### TaWS4 (single layer): finding the biaxial strain in its plane that gives the wanted film height

The question here is which biaxial strain in its plane gives TaWS4 (single layer) a film height of 3.05 Å, within 0.01 Å. I calculated it with PET-MAD-S 1.6 in UPET. I have 0, +1.5, +3 and +4.5 % to choose from when setting up runs, and nothing in between.

I began with 0 % and got 3.12 Å.

Since the starting setting was already an extreme one and the result was too high, I could only move in one direction. The next run, with +1.5 %, gives 3.08 Å.

Drawing a straight line through the last two results puts the target near +2.6 %. So next is +3 %, giving 3.05 Å.

The target of 3.05 Å is met within the tolerance, and the search stops.